At which pressure does the lattice parameter a of ScB2 (P6/mmm) come to 3.086 Å, within 0.003 Å? We answer this with calculations using PBE in GPAW 26.7.0. Calculations were possible only at 0, 3, 6 and 12 GPa.

The first run, at 0 GPa, gives 3.140 Å. The value so far is too high. Since pressure usually shortens the lattice parameters, the next setting should lie on the side that corrects this, so we try 3 GPa, which gives 3.126 Å. The straight line through the last two points meets the target at roughly 11.6 GPa. At 12 GPa, the closest available setting, the result is 3.087 Å. With this result inside the tolerance, we can stop the search.